Calculations with VASP at the r2SCAN level are applied to 12 crystals that contain germanium, one at a time, to find a crystal whose volume per atom is 17.632 Å³ within 0.600 Å³.

For all candidates the mean atomic mass is available in advance, as the following table shows.

| candidate | structure | mean atomic mass (u) |
|---|---|---|
| Pt3Ge | Cu3Au type | 164 |
| GeBiSbS4 | I-4m2 | 76 |
| Si3Ge2Pb3C4 | Cm | 75 |
| SiGeN2O | P2_1 | 29 |
| CdCu2GeS4 | Ama2 | 55 |
| Cd2Ge2Bi2AsP | C2 | 112 |
| Sc2GeS4 | Cmme | 42 |
| Si5GeC4 | Imm2 | 26 |
| NiGe | Pnma | 66 |
| GeSnSb2Se5 | Cm | 92 |
| Ge2PbC | P-6m2 | 91 |
| GeSnSeS | R3m | 76 |

The choice of candidates was guided by earlier results for crystals that contain germanium, in which a higher mean atomic mass is mostly accompanied by a larger volume per atom.

The first candidate is NiGe, whose volume per atom comes out as 13.275 Å³. Too low a result leads next to GeSnSb2Se5, whose mean atomic mass of 92 u is higher, and the calculation gives 28.107 Å³. On a linear estimate from the two latest results, the target corresponds to a mean atomic mass of roughly 74 u, so Si3Ge2Pb3C4 (75 u), the closest of those left, is calculated next and yields 17.676 Å³. This crystal is therefore the one that was sought, and the search ended there.